Searching crystals that contain tin for a given band gap

Using VASP with HSEsol, the band gap is calculated for one of 12 crystals that contain tin after another, until one comes within 0.2 eV of 3.6 eV. Before these calculations, all structures had been relaxed with PBE.

Each candidate's mean atomic mass is already available, as listed here.

| candidate | structure | mean atomic mass (u) |
|---|---|---|
| Rb2SnI3Br3 | Fmm2 | 101.1 |
| CoGeSnO4 | Pm | 44.9 |
| Sn2Sb2Se5 | Cm | 97.3 |
| TiSi2SnO8 | Immm | 29.2 |
| MgSnO3 | R32 | 38.2 |
| Zr2SiSnO8 | I-4m2 | 38.1 |
| BaSrTiSnO6 | F-43m | 48.8 |
| Sn3As4 | Fd-3m | 93.7 |
| TiSnPb2O6 | Fm-3m | 67.7 |
| Sn3As4 | P6_3/m | 93.7 |
| Si3Sn | P-4m2 | 50.7 |
| TiGe2SnO6 | Amm2 | 40.8 |

For crystals that contain tin, earlier results point to a simple pattern: the mean atomic mass and the band gap tend to move in opposite directions. A higher mean atomic mass mostly means a smaller band gap, and the choice follows from that.

1. First up is Sn3As4 (Fd-3m), with a result of 0.0 eV.
2. The value falls short, so the search turns to TiGe2SnO6, whose mean atomic mass is lower at 40.8 u. Its result is 2.5 eV.
3. That is too low, so the next candidate has a lower mean atomic mass: TiSi2SnO8, with 29.2 u. It gives 3.5 eV.

That is close enough to 3.6 eV, which makes this the crystal the search was after.